### Finding the biaxial strain in the (111) plane that gives AlSb (zinc blende) a chosen in-plane stress

We look for the biaxial strain in the (111) plane at which the in-plane stress of AlSb (zinc blende) reaches 2.3 GPa, within 0.2 GPa, using PBEsol in VASP. Only the settings -2, -1, +1 and +2 % are available for runs.

First, at −2 %: −2.5 GPa. The value so far is too low. Since more stretching needs more tensile stress, the next run uses +1 %, which gives 1.1 GPa. Drawing a straight line through the last two points puts the target near +2.0 %. We run the closest available setting, +2 %, and get 2.2 GPa. That is close enough to the target of 2.3 GPa, and the search stops here.